**Which thickness of a film with (001) faces gives WMo (Imma) the wanted density of states near the Fermi level**

I want the thickness of a film with (001) faces at which WMo (Imma) has a density of states near the Fermi level of 0.671 states/eV per atom, to within 0.010 states/eV per atom. To find it, I run PBEsol calculations in GPAW 26.7.0. For the calculations, I am limited to 4.4, 8.9, 13.3 and 17.8 Å.

Starting at 17.8 Å, I get 0.629 states/eV per atom.

I began with the setting at the end of the range. The value there is too low, so the remaining candidates all lie on one side, and I continue with 13.3 Å, which gives 0.672 states/eV per atom. The result lies within the tolerance, and I end the search.